The question was which of 12 crystals that contain phosphorus had a mean nearest-neighbour distance of 2.8896 Å, within 0.0100 Å. The mean nearest-neighbour distance was calculated with AM05 in VASP, one candidate at a time. The mean atomic mass of each candidate was already known and is listed in the following table.

```json
[
  {"candidate": "Nb2AsP", "structure": "Imm2", "mean atomic mass (u)": 72.93},
  {"candidate": "NbP", "structure": "I4_1md", "mean atomic mass (u)": 61.94},
  {"candidate": "LaNi2P2", "structure": "I4/mmm", "mean atomic mass (u)": 63.65},
  {"candidate": "AlInAsP", "structure": "P3m1", "mean atomic mass (u)": 61.92},
  {"candidate": "Ga3Sb2P", "structure": "Imm2", "mean atomic mass (u)": 80.61},
  {"candidate": "BaPbPBr", "structure": "Pmm2", "mean atomic mass (u)": 113.85},
  {"candidate": "TaP", "structure": "P-62m", "mean atomic mass (u)": 105.96},
  {"candidate": "In3SbAsP", "structure": "Imm2", "mean atomic mass (u)": 95.35},
  {"candidate": "SrCd2P2", "structure": "P-3m1", "mean atomic mass (u)": 74.88},
  {"candidate": "GaP", "structure": "zinc blende", "mean atomic mass (u)": 50.35},
  {"candidate": "Nb2PC", "structure": "P6_3/mmc", "mean atomic mass (u)": 57.20},
  {"candidate": "NbMnP2", "structure": "P-3m1", "mean atomic mass (u)": 52.45}
]
```

Previous results had indicated that, among crystals that contain phosphorus, a higher mean atomic mass usually meant a larger mean nearest-neighbour distance, and candidates were chosen with this in view.

For In3SbAsP, the first candidate, the mean nearest-neighbour distance was 2.6464 Å.

Since the result was too low, the search moved to BaPbPBr, a crystal with a higher mean atomic mass of 113.85 u. Its value was 2.8965 Å.

This crystal was therefore the one sought, and the search ended after two runs.